Calculations with PBE in SIESTA are used to find the pressure at which the mean nearest-neighbour distance of CsCl (rock salt) comes to 3.321 Å, allowing a deviation of 0.010 Å. It should be understood that results can be obtained solely at 0, 2, 4 and 6 GPa.

The first run, at 6 GPa, gives 3.255 Å.

At this stage the result is too low. It is known that pressure usually brings the atoms closer together, and the search therefore moves to 4 GPa, where the value is 3.318 Å. This result agrees with the target of 3.321 Å within the tolerance, and the search ends after two runs.